## Finding the pressure at which Ta3NbSi4 (Pmmm) reaches a chosen lattice parameter c

For Ta3NbSi4 (Pmmm), the question is what pressure gives a lattice parameter c of 8.88 Å, within 0.02 Å. Runs at different settings were calculated in UPET 0.3.1 with PET-OMAD-S. Calculations can only be carried out at the following settings: 0, 5, 10 and 20 GPa.

At 0 GPa, the first calculation gives 9.36 Å.

The current result is too high. From physics it is known that pressure usually shortens the lattice parameters. Following this, the next run used 10 GPa and gave 9.06 Å.

The last two results suggest, using a straight line, that the target lies at about 16.0 GPa. The run at 20 GPa, the nearest available setting, gives 8.87 Å.

This is within the tolerance of the target, so the search ends here.